# Which share of Cd replaced by Zn brings CdO (P6_3/mmc) to the wanted lattice parameter a

At which share of Cd replaced by Zn does CdO (P6_3/mmc) reach a lattice parameter a of 3.4981 Å, within 0.0200 Å? I worked this out with r2SCAN calculations in the unnamed plane-wave code. Only 0, 16.7, 50, 83.3 and 100 % are available as settings for these runs.

At 50 %, the first result was 3.6863 Å.

Since the value was too high and a single run gives no direction, I tried 83.3 % next and got 3.4855 Å.

This lands close enough to the target of 3.4981 Å, and the search ended after two runs.

For exactly 3.4981 Å, interpolating between the runs suggests roughly 81.2 %.